Calculations with LDA in the unnamed plane-wave code are used to determine the isotropic strain at which the pressure of TiC (rock salt) equals -7.9 GPa, within a tolerance of 1.0 GPa. Runs are available at -2.5, -2, -1.5, -1, -0.5, +0.5, +1, +1.5, +2, +2.5 and +3 % and at no other settings.

Starting at +0.5 %, the value comes out as -4.1 GPa. The value obtained so far is too high. Since compressing the lattice raises the pressure, the next run uses +3 %, which gives -20.9 GPa. A straight line through the last two runs reaches the target at about +1.07 %. The nearest available setting is +1 %, which gives -7.9 GPa. Since this is within the tolerance, the search is complete.

The runs described in this section are listed below in chronological order.

\begin{tabular}{lr}
\hline
strain (\%) & pressure (GPa) \\
\hline
0.5 & -4.1 \\
3 & -20.9 \\
1 & -7.9 \\
\hline
\end{tabular}